The question here is what biaxial strain in the (10-10) plane brings the strain normal to the plane of SiO2 (P6_3/mmc) to -1.182 %, to within 0.100 %. Calculations with PET-MAD-S 1.6 in UPET answer it. For this check, the available settings are -1.6, -0.8, +0.8 and +1.6 %, so the answer has to come from one of those.

Starting point +0.8 %, result -0.753 %. A crystal that is stretched in a plane usually gets thinner across it. Given that the value is too high, +1.6 % is the sensible next setting, and it gives -1.489 %. Between +0.8 % and +1.6 % there is no other setting, and the target of -1.182 % sits between their results. Neither is within the tolerance. The nearer one is +1.6 %, giving -1.489 %. Drawing a straight line between the two gives about +1.27 % for the target.